Problem: at which share of Sb replaced by As does the density of CaInSb (R3m) reach 4.774 g/cm³, within 0.010 g/cm³? We answer this with calculations using PBEsol in the unnamed code. Runs are possible only at the settings 0, 25, 50, 75 and 100 %.

We begin at 25 %. The result is 4.960 g/cm³. This is too high. One run alone does not tell us which way to go, so we try 0 %. It gives 5.025 g/cm³.

The linear estimate is 97 %. Of the available settings, 100 % is nearest. It yields 4.775 g/cm³. This is within the tolerance. The search ends here.